The task is to find the biaxial strain in the (0001) plane at which LaAgNCl (R3m) has a density of 6.071 g/cm³, within 0.008 g/cm³. I use PBEsol in GPAW 26.7.0 for the calculations. I can only run the calculations at 0, +1, +2 and +3 %, so the answer must be picked from these settings.

The first calculation is at 0 %. It gives 6.224 g/cm³. With the value too high, I look at what we know: stretching a crystal usually lowers its density. This points me to +1 %, and that run gives 6.169 g/cm³.

I fit a straight line to the last two runs and read off about +2.8 %. The run at +3 %, the nearest available setting, gives 6.069 g/cm³. This is close enough. The answer is +3 %, with 6.069 g/cm³.